Uniaxial stress of RbF (rock salt) as a function of strain along [110] under uniaxial stress

The aim here is to find the strain along [110] under uniaxial stress at which RbF (rock salt) has a uniaxial stress of −0.67 GPa, within 0.06 GPa. The uniaxial stress was calculated with PET-OMat-S+D3(BJ) in UPET. Runs could be performed only at -2, -1, +1 and +2 %.

The search begins at −1 %, with a result of −0.33 GPa. Our value is too high. We know that more stretching needs more tensile stress, so the next setting to try is −2 %, and it yields −0.65 GPa. With this, the target of −0.67 GPa is met within the tolerance, and the search is finished after two runs.